## Locating a target Debye temperature among crystals that contain magnesium

The search is for a crystal among 10 crystals that contain magnesium whose Debye temperature is 274.59 K, within 10.00 K. Candidates are calculated one at a time with MACE-MPA-0 in MACE.

Earlier calculations give the volume per atom of each candidate, as listed below.

| candidate | volume per atom (Å³) |
|---|---|
| MgGe2O5 (P-1) | 10.5 |
| MgZnCdO3 (P1) | 13.8 |
| MgZnO2 (P-6m2) | 11.5 |
| Na4Mg2SeS3 (Fmm2) | 26.5 |
| CaMgTi2P4 (P4/mmm) | 18.0 |
| Mg3HgO4 (Cm) | 13.5 |
| MgNbC2 (P4/mmm) | 11.4 |
| Mg6Te5Se (P31m) | 33.1 |
| Mg2InCuS4 (I-42m) | 22.6 |
| MgCd4O5 (R3m) | 16.1 |

Since earlier results for crystals that contain magnesium mostly pair a larger volume per atom with a lower Debye temperature, the candidates are chosen accordingly.

First, CaMgTi2P4 is calculated. Its Debye temperature comes out as 481.93 K. This is too high, so a crystal with a larger volume per atom comes next: Mg6Te5Se, with a volume per atom of 33.1 Å³. It gives 197.93 K. A straight line through the last two results suggests a volume per atom near 29.0 Å³. Na4Mg2SeS3, at 26.5 Å³, is the nearest remaining candidate and yields 292.58 K. Across three runs, the search narrowed the volume per atom of the wanted crystal to the interval from 26.5 Å³ to 33.1 Å³, as the results and the guiding rule require. The candidate list holds no untried crystal in that interval, and the search ends without a result. The closest value obtained was that of Na4Mg2SeS3, 292.58 K.